Question: which of 11 crystals of space group P6_3/mmc has a maximum zone-centre phonon frequency without LO shift of 285.32 cm⁻¹, within 20.00 cm⁻¹? The maximum zone-centre phonon frequency without LO shift is calculated for one candidate at a time, with HISS in the unnamed code. From previous calculations, the volume per atom of each candidate is listed below.

\begin{tabular}{lr}
\hline
candidate & volume per atom (Å³) \\
\hline
Ti2In & 18.1 \\
BaO & 24.5 \\
CaCuSb & 23.7 \\
LaCuO2 & 18.0 \\
MoP & 13.9 \\
MoC & 10.1 \\
MoAs & 15.6 \\
LiNbO2 & 9.4 \\
MoN & 9.7 \\
CaCuAs & 20.0 \\
CaCuP & 18.5 \\
\hline
\end{tabular}

Among crystals of space group P6_3/mmc, a larger volume per atom mostly goes with a lower maximum zone-centre phonon frequency without LO shift, according to earlier results. The choice follows this.

Starting with MoN, the maximum zone-centre phonon frequency without LO shift comes out at 658.03 cm⁻¹. Since the value is too high, a crystal with a larger volume per atom is chosen next. This is CaCuP, with 18.5 Å³, and it gives 298.27 cm⁻¹. This crystal fits the target, and the search ends after two runs.